## The mean nearest-neighbour distance of NbWO4 (Cmmm) as a function of strain along [100] under uniaxial stress

For NbWO4 (Cmmm), the strain along [100] under uniaxial stress is sought at which the mean nearest-neighbour distance comes to 2.0043 Å, with a tolerance of 0.0007 Å. Each run uses PBE as implemented in VASP 6.6.1. The available runs are restricted to the settings -2.4, -1.6, -0.8 and 0 %.

The search starts at 0 %, where the result is 2.0093 Å.
The last value was too high. Because stretching a crystal usually moves its atoms apart, the search continued at −1.6 %, where the value is 2.0002 Å.
The last two results, joined by a straight line, reach the target at roughly −0.88 %. At −0.8 %, the nearest available setting, the result is 2.0046 Å.
This meets the target within the tolerance, and the search is concluded.